The question addressed here is what biaxial strain in the (11-20) plane gives YAlO3 (P6_3/mmc) a mean nearest-neighbour distance of 1.9664 Å, within 0.0020 Å. It is answered by a sequence of vdW-DF-C09 calculations in SIESTA. Calculations are available only at the following settings: 0, +1.5, +3 and +4.5 %.

The initial setting is +1.5 %, and the corresponding result is 1.9535 Å. So far the result is too low. It is known that stretching a crystal usually moves its atoms apart. The search therefore moves to +3 %, which yields 1.9653 Å. The result is within the tolerance, so no further run is needed. In total, two runs were made.